Among 15 crystals of space group I-4, one with a maximum zone-centre phonon frequency without LO shift of 241.4 cm⁻¹ is sought. The tolerance is 30.0 cm⁻¹. Calculations use PET-MAD-S 1.6 in UPET and cover one candidate per run.

For each candidate, the mean atomic mass is already known. It is given below.

```
candidate   mean atomic mass (u)
ZnAu2SiS4                  76.96
Al2CuAgS4                  44.20
LiAl2AgTe4                 84.90
Al4GaP5                    33.25
In2CuAuS4                  77.30
AlGaAg2S4                  55.09
GaIn4As5                   90.36
La4ZnHgSe8                103.81
Si4GeC5                    24.50
SnSiO4                     35.13
MgCu2SnTe4                 97.56
NaInW2O8                   52.79
Hf2ZnGeP4                  77.36
Ga5Sb4P                    86.66
Cu2HgSnSe4                 95.28
```

Earlier results for crystals of space group I-4 show a trend. Those with a higher mean atomic mass mostly have a lower maximum zone-centre phonon frequency without LO shift. This guides the choice of candidates.

1. First, AlGaAg2S4 is tried. Its maximum zone-centre phonon frequency without LO shift is 418.9 cm⁻¹.
2. Since the value is too high, ZnAu2SiS4 follows. Its mean atomic mass of 76.96 u is higher. The calculation gives 470.0 cm⁻¹.
3. With ZnAu2SiS4, the value moved the wrong way. So the mean atomic mass alone does not decide the outcome. Since the value is too high, MgCu2SnTe4 follows. Its mean atomic mass of 97.56 u is higher. The calculation gives 257.2 cm⁻¹.

The tolerance is met. This crystal is the result of the search.